Our target is an effective electron mass of 0.22 mₑ, with a tolerance of 0.02 mₑ, somewhere among 11 crystals that contain calcium. We calculate the candidates one by one with LDA in VASP. The relaxation of the structures was carried out with PBE, before the calculations reported here.

We start from the minimum direct gap of the candidates, taken from earlier calculations and collected in the table below.

```
candidate,minimum direct gap (eV)
SrCaSn2O6 (P4/mmm),2.1
CaZr2SnO6 (Pmm2),3.0
Ba2CaTi3O9 (P4/mmm),1.9
BaCaZr2O6 (Amm2),3.6
CaLi2Si2O6 (R-3),3.5
Ca2TiPbO6 (P4/mmm),1.3
BaCaYBiO6 (F-43m),2.1
Ba3CaBr8 (Pm-3m),3.6
CaClF (P4/nmm),5.4
CaHfAl2O6 (R32),3.7
SrCaZr2O6 (P4/mmm),3.5
```

To choose the next candidate, the workflow relies on earlier results for crystals that contain calcium: in these, a larger minimum direct gap mostly comes with a larger effective electron mass.

We start with SrCaZr2O6, which gives 0.50 mₑ.

That is too high, so the next candidate has a smaller minimum direct gap: Ba2CaTi3O9, with 1.9 eV. It gives 0.56 mₑ.

Here the rule of thumb fails: the result for Ba2CaTi3O9 lies further from the target. The minimum direct gap is only part of the picture, and the search continues. Since the value is too high, we pick Ca2TiPbO6, whose minimum direct gap is smaller at 1.3 eV. The calculation gives 0.21 mₑ.

Its result is within the tolerance, so the search stops here with this crystal as the answer.